# Finding a crystal with a set band gap among crystals that contain phosphorus

This search covers 10 crystals that contain phosphorus. It looks for a band gap of 1.247 eV, within 0.060 eV. Each run is a PBEsol calculation in ABINIT for a single candidate.

Earlier calculations give the mean nearest-neighbour distance for every candidate. The table lists them.

| candidate | mean nearest-neighbour distance (Å) |
|---|---|
| AlPS4 (I-4) | 2.09 |
| BP (zinc blende) | 1.96 |
| BaGaCuP2 (I-4m2) | 2.60 |
| Ga4AsP3 (R3m) | 2.37 |
| Sc3AlGa4P8 (Fmm2) | 2.40 |
| In3SbAsP (P3m1) | 2.62 |
| Ga3SbP4 (I-42m) | 2.39 |
| AlP (WC type) | 2.55 |
| Al2GaP3 (P3m1) | 2.36 |
| GaInP2 (R3m) | 2.40 |

Earlier results cover crystals that contain phosphorus. Within this group, the band gap is mostly smaller when the mean nearest-neighbour distance is larger. This trend guides the next choice. BaGaCuP2 is calculated first. It gives 0.000 eV. The value lies below the target. So the next candidate should have a smaller mean nearest-neighbour distance. Ga4AsP3 is chosen, at 2.37 Å. Its result is 1.213 eV. This crystal matches the target of 1.247 eV. The search is complete after two runs.